For ZnSe (P4/nmm), we look for the share of Zn replaced by Cd that brings the lattice parameter a to 4.136 Å, within 0.030 Å. Each run uses r2SCAN+D4 in the unnamed code. We can only run calculations at 0, 25, 50, 75 and 100 %, so those are the settings we have to work with.

The first run, at 25 %, gives 4.226 Å. That lands above the target. To see which way to go, we run a second time at 50 % and get 4.382 Å. If we draw a straight line through the last two points, it reaches the target near 11 %. We run the closest available setting, 0 %, and get 4.073 Å. Between 0 % and 25 % there is no other setting, and the target of 4.136 Å lies between their results. Neither is within the tolerance, so we report the closer one, 0 %, with 4.073 Å. Linear interpolation puts the target at about 10 %.